For Si5PbN8 (R-3m), the biaxial strain in the (0001) plane is changed until the mean nearest-neighbour distance is 1.880 Å, within 0.001 Å. All runs are done with GFN1-xTB in tblite 0.8.0. Only the values -1.5, -0.75, 0, +0.75 and +1.5 % can be sampled in the calculations.

The search begins at 0 %, which gives 1.874 Å. The value so far is too low. We know that stretching a crystal usually moves its atoms apart. The next run therefore used +1.5 %. It gave 1.886 Å. The last two runs, joined by a straight line, point to about +0.75 %. At +0.75 %, the nearest available setting, the result is 1.880 Å. The result is within the tolerance, so the search stops. In total we made three runs.